Let's find which strain along [1-100] under uniaxial stress brings the Young's modulus of ZnSiN2 (R-3m) to 301.45 GPa, within 2.00 GPa. The calculations use PBEsol in Quantum ESPRESSO 7.5. Runs exist for -3, -1.5, 0, +1.5 and +3 %. Those are the only settings we can pick from.

Our first setting is 0 %, and it gives 326.02 GPa.

That's too high, but one run doesn't tell us which way to go, so we try -1.5 % next. It gives 335.36 GPa.

If we draw a straight line through the last two runs, it reaches the target at about +3.9 %. The nearest setting we can use is +3 %, and that gives 301.30 GPa.

This result is within the tolerance, which ends the search.

Putting it all together, this table shows each run in the sequence we did them.

| strain (%) | Young's modulus (GPa) |
|---|---|
| 0 | 326.02 |
| -1.5 | 335.36 |
| 3 | 301.30 |